A target longitudinal speed of sound and where to find it among crystals of three elements

Which of these 9 crystals of three elements has a longitudinal speed of sound of 5.49 km/s, within 0.10 km/s? The longitudinal speed of sound is calculated for one candidate at a time with MACE-MPA-0 in MACE 0.3.16.

From earlier calculations, we already know the volume per atom of every candidate. The table lists them.

| candidate | volume per atom (Å³) |
|---|---|
| Nb3V3S8 (Pm) | 18.3 |
| Co2NiPt (P4/mmm) | 12.3 |
| VMoP2 (Imm2) | 13.5 |
| LaAuS2 (Pnnm) | 25.8 |
| PdPtAs4 (P-1) | 20.4 |
| Al3CoRh (P3m1) | 14.7 |
| CoCuPd (P3m1) | 13.1 |
| Pt4SiGe3 (Pm) | 16.4 |
| TaCo2Ag (P4/mmm) | 13.7 |

Among crystals of three elements, a larger volume per atom has mostly gone with a lower longitudinal speed of sound in earlier results. That guides the choice here.

First up is LaAuS2, with a longitudinal speed of sound of 3.19 km/s.

That is too low, so next is a crystal with a smaller volume per atom. This is Pt4SiGe3, at 16.4 Å³, and it gives 4.11 km/s.

Since the result is too low, we turn to Co2NiPt, which has a smaller volume per atom (12.3 Å³). It gives 5.43 km/s.

That matches 5.49 km/s within the tolerance, so this is our crystal.